This search uses r2SCAN in VASP to find out at which share of In replaced by Al the volume per atom of In5Sb2P3 (Cm) comes to 29.27 Å³, within 0.30 Å³. For this, the options are 0, 40, 60, 80 and 100 %, with nothing outside that list.

First up is 100 %, giving 23.72 Å³. Run one used an extreme setting, and its value was too low. That leaves settings on one side only, and 60 % comes next, giving 25.91 Å³. That moved in the right direction, though not far enough. Going on to 0 % gives 29.20 Å³. This result is within tolerance, and the search is done.